Searching films that contain gallium for a given minimum direct gap

Of 11 films that contain gallium, one is sought whose minimum direct gap is 0.79 eV, within 0.07 eV. Runs use LDA in Quantum ESPRESSO 7.5, one candidate after another. Values of mean nearest-neighbour distance for the candidates come from earlier calculations and are given below.

\begin{tabular}{lrrr}
\hline
candidate & crystal structure & film & mean nearest-neighbour distance (Å) \\
\hline
GaAgO2(11-20) & P3m1 & 7.7 Å & 1.91 \\
GaInSbAs(11-20) & P3m1 & 6.4 Å & 2.53 \\
GaInO3(10-10) & P6\_3/mmc & 5.7 Å & 1.94 \\
AlGa3O6(100) & – & 12 Å, Al at the surface & 1.84 \\
AlGaInN3(001) & P2\_1 & 9.8 Å & 1.89 \\
GaInAsN(11-20) & R3m & 3.7 Å & 2.02 \\
GaIn2As3(100) & I-4m2 & 8.3 Å & 2.51 \\
GaAl3As4(11-20) & R3m & 4.0 Å & 2.38 \\
GaAs(10-10) & – & 10 Å, As at the surface & 2.40 \\
LiGaO2(11-20) & R-3m & 5.8 Å & 1.89 \\
GaIn2P3(100) & Imm2 & 8.0 Å & 2.38 \\
\hline
\end{tabular}

For films that contain gallium, earlier results link a larger mean nearest-neighbour distance with a smaller minimum direct gap in most cases. That trend steers the choice of candidate.

The first candidate is GaIn2P3(100), with a minimum direct gap of 1.27 eV. Too high. The next candidate should have a larger mean nearest-neighbour distance, so GaInSbAs(11-20) (2.53 Å) is tried. It gives 0.75 eV. Having found the crystal that meets the target, the search stops after two runs.